Determination of the biaxial strain in the (100) plane at which ScGe (Cmcm) attains a specified Fermi velocity

The Fermi velocity of ScGe (Cmcm) is to be brought to 4.19 ×10⁵ m/s, within 0.01 ×10⁵ m/s, by adjusting the biaxial strain in the (100) plane. Each run is a BLYP calculation in SIESTA. The crystal structures had previously been relaxed with PBEsol. The settings open to calculation are restricted to -1, -0.5, 0, +0.5 and +1 %.

At -0.5 %, the starting point, the result is 4.15 ×10⁵ m/s. This is too low, and a single run cannot show which way to move, so a second run is made at -1 %. It gives 4.18 ×10⁵ m/s. The result meets the target within the tolerance, and the search stops here, after two runs.